At which pressure does the density of Y2GaInS6 (P-6m2) reach 4.15 g/cm³, within 0.01 g/cm³? We answer this with calculations using PET-MAD-S 1.6 in UPET. The runs are limited to 0, 1.5, 3, 4.5 and 6 GPa.

The first setting tried is 0 GPa. It yields 3.89 g/cm³. Our value is too low. It is known that pressure raises the density. This points to 1.5 GPa as the next setting. With 1.5 GPa, the value is 3.96 g/cm³.

A straight line through the last two runs reaches the target at about 5.6 GPa. The nearest available setting is 6 GPa. It gives 4.16 g/cm³. This value is close enough to the target. No further runs are needed.